Which strain along [010] under uniaxial stress gives NbRh (Pmma) a Fermi velocity of 4.074 ×10⁵ m/s, within 0.020 ×10⁵ m/s? We address this with PBE calculations in CP2K 2026.2. The crystal structures were relaxed beforehand with r2SCAN. Calculations are available only at -2, -1, 0, +1 and +2 %.

We start at 0 %. This gives 4.022 ×10⁵ m/s.

The first value is too low. To learn which way to move, we run at -1 %. This gives 4.108 ×10⁵ m/s.

No available setting meets the target. The neighbouring settings -1 % and 0 % bracket 4.074 ×10⁵ m/s, but both miss the tolerance. -1 % comes closest and gives 4.108 ×10⁵ m/s. A straight line between the two results crosses the target near -0.6 %.